Here the search runs over 11 crystals that contain silicon: the aim is a longitudinal speed of sound of 7.7 km/s, within 0.1 km/s, and each candidate is calculated on its own with GFN1-xTB in tblite 0.8.0.

The table below gives the mean atomic mass, already known, for each of the candidates.

<table>
<tr><th>candidate</th><th>structure</th><th>mean atomic mass (u)</th></tr>
<tr><td>Si3Ge2PbC2</td><td>P3m1</td><td>57.59</td></tr>
<tr><td>Si2SnN4</td><td>Imma</td><td>32.99</td></tr>
<tr><td>Si2GeC</td><td>P-4m2</td><td>35.20</td></tr>
<tr><td>SiGe3Sn2</td><td>Cmc2_1</td><td>80.57</td></tr>
<tr><td>Si2Ge7Sn</td><td>Imm2</td><td>68.33</td></tr>
<tr><td>Si2GeSn</td><td>P31m</td><td>61.88</td></tr>
<tr><td>Si3Ge3Sn2</td><td>P3m1</td><td>67.45</td></tr>
<tr><td>Si5Sn3</td><td>C2/c</td><td>62.07</td></tr>
<tr><td>Si3Ge5</td><td>P-43m</td><td>55.93</td></tr>
<tr><td>SiGeSn2</td><td>P3m1</td><td>84.53</td></tr>
<tr><td>ZrSi4GeN8</td><td>I-4</td><td>27.73</td></tr>
</table>

Looking at earlier results for crystals that contain silicon, a higher mean atomic mass generally comes with a lower longitudinal speed of sound. This trend, limited to crystals that contain silicon, shapes the search.

For SiGe3Sn2, the first crystal calculated, the longitudinal speed of sound is 4.6 km/s.

The last result is too low. Going to a lower mean atomic mass means Si2GeC, with 35.20 u, and its result is 7.7 km/s.

This is the crystal being sought, so the search ends here.